Calculations with VASP at the PBE+D3(BJ) level were carried out candidate by candidate to find which of 12 crystals of three elements has a transverse speed of sound of 2.08 km/s within 0.10 km/s. Table entries below give the volume per atom of each candidate as known from earlier calculations.

```
candidate         structure  volume per atom (Å³)
Li2MgO2               P-3m1                 8.309
Al3GaSb4              P-43m                29.088
MgAgF3     cubic perovskite                12.228
Hg3SeS2                  C2                24.529
KMgF3      cubic perovskite                12.881
Sb4Te5Se               C2/m                30.600
Au4BrCl3               Imm2                25.475
BeSnS2                   Cm                19.679
KNbCl6                F-43m                29.495
YAlO3                  P3m1                12.041
PtTeSe                 P3m1                21.776
In4SeS3                  P1                23.893
```

For crystals of three elements, earlier results indicate that the transverse speed of sound is mostly lower where the volume per atom is larger. We use this to guide the choice.

1. A first calculation for Hg3SeS2 gives 1.30 km/s.
2. Since the result falls short of the target, we moved to a smaller volume per atom and calculated PtTeSe (21.776 Å³), obtaining 2.02 km/s.

This matches the target of 2.08 km/s within the tolerance, so this crystal is the one in question.